Locating a chosen elastic constant C33 among crystals of space group R3m

Among 10 crystals of space group R3m, we seek one with an elastic constant C33 of 26.6 GPa within 5.0 GPa. The calculations use PET-MAD-S 1.6+D3(BJ) as implemented in UPET, one candidate at a time. The following table lists the volume per atom of every candidate from earlier calculations.

| candidate | volume per atom (Å³) |
|---|---|
| Zn2Cd2SeS3 | 22.8 |
| LiGaTeS | 24.5 |
| SnPbAsP | 32.8 |
| Zn2TeSe | 25.1 |
| SnPbBiP | 37.3 |
| ZnS | 19.3 |
| ScBiTeSe2 | 27.9 |
| InSbTe2S | 28.8 |
| Ga5AsP4 | 20.4 |
| SnPbSbP | 36.1 |

The choice of candidates follows a trend in earlier results for crystals of space group R3m. There, a larger volume per atom mostly comes with a lower elastic constant C33. Ga5AsP4 is calculated first. The result is 162.0 GPa. The result is too high. We therefore pick a crystal with a larger volume per atom: SnPbBiP, at 37.3 Å³. It gives 20.2 GPa. A straight line through the last two results puts the target at a volume per atom of about 36.5 Å³. Among the remaining candidates, SnPbSbP comes nearest, at 36.1 Å³. It gives 25.6 GPa. It matches 26.6 GPa within the tolerance. The search ends after three runs.